Calculations with r2SCAN in VASP serve to find the share of Si replaced by Ge that brings the lattice parameter c of Si5SnC6 (Cm) to 5.6569 Å, to within 0.0100 Å. Calculations are available only at 0, 20, 60, 80 and 100 %, so the answer must be chosen from these settings.

A first calculation at 0 % yields 5.4851 Å.
The value from the first run, made at a limiting setting, falls below the target. The search therefore continues on the only side left, where 60 % gives 5.6159 Å.
The last two points, joined by a straight line, meet the target at roughly 79 %. The closest available setting is 80 %, with a result of 5.6616 Å.
The result is within the tolerance, which ends the search after three runs.